The aim here is to find the biaxial strain in the (001) plane at which the volume per atom of NaSrIn3P4 (P-43m) comes to 26.72 Å³, within 0.03 Å³. Each step is a PET-OMAD-S+D3(BJ) calculation run in UPET. Calculations are available only at 0, +1, +2 and +3 %, so the answer has to be one of these settings.

At 0 %, the starting point, the result is 26.27 Å³.

With the value too low, the relevant fact is that stretching a crystal usually gives it more volume. Accordingly the next run uses +1 %, giving 26.50 Å³.

The linear estimate from the last two runs is about +2.0 %. The nearest setting we can use is +2 %, giving 26.73 Å³.

Since this is within the tolerance of the target value, the search is complete after three runs.